How to find the pressure that gives TiH2 (fluorite) a wanted lattice parameter a

Here we search for the pressure that gives TiH2 (fluorite) a lattice parameter a of 4.42 Å, with a tolerance of 0.01 Å, by running PBE calculations in VASP. Runs are available at 0, 3, 6 and 9 GPa and at no other settings.

We start at 6 GPa and get 4.36 Å. A value that is too low can be corrected with some basic physics: pressure usually shortens the lattice parameters. So we move to 3 GPa. This gives 4.39 Å.

A linear estimate from the last two runs points to about 0.0 GPa. The nearest setting available is 0 GPa, and there the result is 4.42 Å. That result is close enough to 4.42 Å, and we can stop.

Below is the full list of runs from the steps above, kept in the order in which they were made.

```
pressure (GPa)  a (Å)
6                4.36
3                4.39
0                4.42
```